### Searching crystals of space group Pmmm for a chosen maximum atomic orbital moment

The question: which of 15 crystals of space group Pmmm has a maximum atomic orbital moment of 0.065 μB, within 0.003 μB? The maximum atomic orbital moment is calculated with PBEsol+SOC in VASP, for one candidate at a time. The structures were relaxed beforehand with PBEsol. From earlier calculations we have the maximum atomic spin moment of all candidates. The table lists them.

```
candidate    max. spin moment of an atom (μB)
MnGaNiRh                                  3.5
MnZnNiRh                                  3.4
AlFeNiIr                                  2.7
FeCoPdPt                                  3.0
AlCoNiIr                                  1.0
CoCuPdPt                                  1.9
Mn3Ni7PdPt                                3.3
CoPdPtRu                                  1.6
MnAlNiRh                                  3.5
Co3Ni2IrRu2                               1.5
Co3Ni7PdPt                                1.7
MnAlNiIr                                  3.4
Fe3Ni7PdPt                                2.9
FeCoNiPt                                  2.8
Mn2PdPt                                   3.8
```

Among crystals of space group Pmmm, a larger maximum atomic spin moment mostly goes with a smaller maximum atomic orbital moment. We use this to choose the next candidate.

Start with AlCoNiIr. The calculated maximum atomic orbital moment is 0.072 μB. That is too high. So we pick a crystal with a larger maximum atomic spin moment: CoPdPtRu, whose maximum atomic spin moment is 1.6 μB. It gives 0.091 μB. The result for CoPdPtRu moved away from the target, against the rule of thumb. So the maximum atomic spin moment is not all that counts. We carry on. A larger maximum atomic spin moment should bring the value down. So we try CoCuPdPt, at 1.9 μB. The result is 0.168 μB. Against the rule of thumb, CoCuPdPt takes us further from the target. The maximum atomic spin moment is clearly not the only factor. We keep going. A larger maximum atomic spin moment should bring the value down. So we try Mn2PdPt, at 3.8 μB. The result is 0.067 μB. That matches 0.065 μB. The search ends after four runs.